The aim is to find the biaxial strain in the (0001) plane at which Hf3Si3N8 (R3) has a density of 7.15 g/cm³, within 0.03 g/cm³. Method: PBEsol in VASP. The search is limited to 0, +1.5, +3 and +4.5 %, as runs at other settings are not possible.

The search starts at 0 %, with a result of 7.57 g/cm³.

The current value is too high. It is known that stretching a crystal usually lowers its density. This points to +3 %, and the run there gives 7.24 g/cm³.

By a straight line through the last two points, the target lies at about +3.8 %. +4.5 % is the nearest setting and gives 7.10 g/cm³.

Neither neighbour is within the tolerance: +3 % and +4.5 % bracket 7.15 g/cm³ but both miss. Closest: +4.5 %, at 7.10 g/cm³. A straight line between the two gives roughly +4.0 %.